Looking through crystals of space group Immm for a crystal with a given mean nearest-neighbour distance

Using SevenNet with SevenNet-l3i5, we go through 14 crystals of space group Immm, one at a time, to find a mean nearest-neighbour distance of 2.00 Å within 0.02 Å.

Here are the candidates together with their known mean atomic mass.

```
candidate   mean atomic mass (u)
MgZn3F8                    31.04
HfSi3O8                    32.56
ZrTi4N5                    35.27
GaSnH5                     27.64
YSc2N3                     36.81
ZrCr2N3                    39.54
CsO                        74.45
Ti3NbO8                    30.37
Ti3WO8                     37.95
YCr2B6                     28.64
RuSi3O8                    26.11
CuAg2PtSn2                118.63
HfSiSn2O8                  47.67
YAl2N3                     30.82
```

In earlier results for crystals of space group Immm, mean atomic mass and mean nearest-neighbour distance mostly rise together: a higher mean atomic mass tends to mean a larger mean nearest-neighbour distance.

Our first calculation is for MgZn3F8, and it gives a mean nearest-neighbour distance of 2.04 Å. We need to come down, so we try a lower mean atomic mass: GaSnH5 at 27.64 u, which gives 1.73 Å. That is too low, so the next candidate should have a higher mean atomic mass: YAl2N3, with 30.82 u. It gives 2.07 Å. Too high. We move to YCr2B6, whose mean atomic mass is lower at 28.64 u, and get 1.93 Å. Since the result is below the target, we pick a crystal with a higher mean atomic mass, namely Ti3NbO8 (30.37 u). It gives 1.99 Å. That matches the target of 2.00 Å, so this is the crystal we were looking for, found after five runs.